### Crystals that contain lanthanum screened for a target formation energy

Among 13 crystals that contain lanthanum, one with a formation energy of −0.608 eV/atom to within 0.100 eV/atom was sought. Candidates were calculated one at a time with LDA in VASP. The volume per atom of each candidate, known from earlier calculations, is listed in the following table.

```
candidate               volume per atom (Å³)
LiLaSn2O6 (Pmm2)                        13.0
Ca2LiLaTi4O12 (I4/mmm)                  11.1
LaMgAlO4 (I4mm)                         11.5
La2Al3Pb (Pmm2)                         25.1
LaEuGe4 (P6/mmm)                        22.0
LaAlPb (I4_1md)                         26.8
LiLaGa3 (I-4m2)                         18.8
LaSc3B (Pm-3m)                          21.3
LaAgSO (P3m1)                           20.8
LaScTa2O8 (C2)                          11.9
CsLaO2 (P4mm)                           20.6
La2ScAlO6 (P-6m2)                       13.8
Ba2LaRu3O9 (P-3m1)                      12.2
```

For crystals that contain lanthanum, earlier results indicate that the formation energy is mostly higher where the volume per atom is larger. This relation was used to choose candidates. Calculation starts with Ca2LiLaTi4O12, which gives −3.459 eV/atom. Since the value is below the target, the next choice is LaEuGe4, whose volume per atom is larger at 22.0 Å³. The result is −0.664 eV/atom. This crystal is therefore the one sought, and the search ends here.